At which share of Zn replaced by Mg does Zn5CdSe6 (P3m1) attain a density of 4.5 g/cm³ within 0.1 g/cm³? I address this question with LDA in the unnamed code. The settings available to me were 0, 20, 60, 80 and 100 %, and I have no results in between.

My first run, at 80 %, gives 4.1 g/cm³. Since the result is too low and one run does not indicate the direction, I add a run at 20 %, which gives 5.2 g/cm³.

Following a straight line through the last two runs, the target should lie near 58 %. The nearest available setting, 60 %, gives 4.5 g/cm³. This is close enough to 4.5 g/cm³ to meet the tolerance, and I stopped there.